The search concerns W2Mo2Te4Se3S (single layer): which biaxial strain in its plane gives a minimum direct gap of 1.29 eV, within 0.01 eV? It is carried out with r2SCAN in VASP. Calculations are possible at 0, +0.5, +1 and +1.5 % and at no other setting.

First, 0 % is tried, giving 1.39 eV.

The result from the first run, made at one end of the settings, is too high. The search is thus confined to one side, and +1 % follows. The value obtained is 1.29 eV.

The target is reached within the tolerance, and the search is stopped.